## A search among crystals that contain tellurium for a given Debye temperature

Among 9 crystals that contain tellurium, one with a Debye temperature of 185.32 K (tolerance 2.00 K) is sought. Candidates are calculated one after the other with PET-OMat-S in UPET 0.3.1. For each candidate, the mean nearest-neighbour distance is already known from previous calculations. The values are:

```
candidate,structure,mean nearest-neighbour distance (Å)
AlCuTe2,I-42d,2.6139
MgZnCd2Te3Se,Pmm2,2.6859
PtTe2,Pa-3,2.7516
Hg8Te3Se4S,P3m1,2.7315
Ga2CoTe4,P-42m,2.6141
CdHg3TeSeS2,Amm2,2.6484
Mn3CdTe4,P-43m,2.7716
MgMnTeSe,Pmm2,2.6237
Ge4TeSe2S5,Cm,2.4837
```

Since earlier results for crystals that contain tellurium show that a larger mean nearest-neighbour distance mostly goes with a lower Debye temperature, the mean nearest-neighbour distance serves as a guide in this search.

The search begins with MgMnTeSe. Its calculated Debye temperature is 190.66 K.

To bring the value down, we go to a larger mean nearest-neighbour distance. The candidate MgZnCd2Te3Se, at 2.6859 Å, gives 184.38 K.

Since this is within the tolerance of the target, no further crystals need to be examined.